Question: which of 12 crystals of space group C2/m has a density of 7.68 g/cm³, within 0.09 g/cm³? The density is calculated with PBE+D3(BJ) in GPAW 26.7.0, one candidate at a time.

For all candidates the mean atomic mass is available in advance, as listed below.

| candidate | mean atomic mass (u) |
|---|---|
| GaCuCl4 | 45.8 |
| HfVSe4 | 90.9 |
| GaSe | 74.3 |
| ZrSnN2Cl2 | 51.5 |
| Sn3Se4S2 | 81.8 |
| Mn5SbO12 | 32.7 |
| ZrPtSe2S2 | 84.7 |
| NbPtS4 | 69.4 |
| Zr2HfSe6 | 92.8 |
| PtSnSe4 | 104.9 |
| MoSeS | 69.0 |
| ZrHf2Se6 | 102.4 |

The selection uses a trend seen in earlier results for crystals of space group C2/m: a higher mean atomic mass mostly comes with a higher density.

1. Sn3Se4S2 is taken first. Result: 5.54 g/cm³.
2. The result is too low. PtSnSe4, with a higher mean atomic mass of 104.9 u, follows and gives 7.65 g/cm³.

This meets the target within the tolerance, and the search among the crystals ends here.